The task is to find, among 11 crystals that contain sulfur, a crystal with a density of 4.067 g/cm³, give or take 0.200 g/cm³. We compute the candidates one by one with rev-vdW-DF2 in CP2K.

The mean atomic mass of each candidate is already known:

| candidate | mean atomic mass (u) |
|---|---|
| Pd3P2S8 (P-3m1) | 49.05 |
| CaBiS2F (P4/nmm) | 66.44 |
| SiSnS2F2 (Pmn2_1) | 41.49 |
| SnS2 (P6_3mc) | 60.94 |
| ZrSnS4 (Imma) | 56.36 |
| PbS (zinc blende) | 119.63 |
| MoSnSe2S2 (P3m1) | 72.79 |
| CdPb2SeS2 (P-3m1) | 111.65 |
| Cd2HgTe2S (Imm2) | 118.78 |
| Ta2TeSe2S (P3m1) | 113.25 |
| Pb4Te3S (Pm-3m) | 155.46 |

Earlier results show a trend for crystals that contain sulfur. A higher mean atomic mass usually comes with a higher density. We choose candidates with this in mind. We calculate Pb4Te3S first and get 7.562 g/cm³. This is too high, so we pick a crystal with a lower mean atomic mass: MoSnSe2S2, at 72.79 u. It gives 5.543 g/cm³. Since the result is too high, the next candidate has a lower mean atomic mass: Pd3P2S8, at 49.05 u, giving 3.582 g/cm³. From the last two results, a straight line gives about 54.92 u for the mean atomic mass. We take ZrSnS4 (56.36 u) and get 3.954 g/cm³. This is the crystal we wanted. We stop here.